**Search over thickness of a film with (10-10) faces for a given mean nearest-neighbour distance of AlAgO2 (P6_3/mmc)**

For AlAgO2 (P6_3/mmc), the thickness of a film with (10-10) faces is varied until the mean nearest-neighbour distance is within 0.002 Å of 1.933 Å. The runs use HSE06 in the unnamed code. No runs can be made at settings other than 5, 7.5, 10 and 12.5 Å.

At 5 Å, the first calculation gives 1.895 Å. Starting from an extreme setting gave a value that is too low. That leaves settings on one side only, and the next run, with 7.5 Å, gives 1.928 Å.

Continuing in the same direction, the next run is at 10 Å and yields 1.933 Å. This meets the target within the tolerance. The search ends after three runs.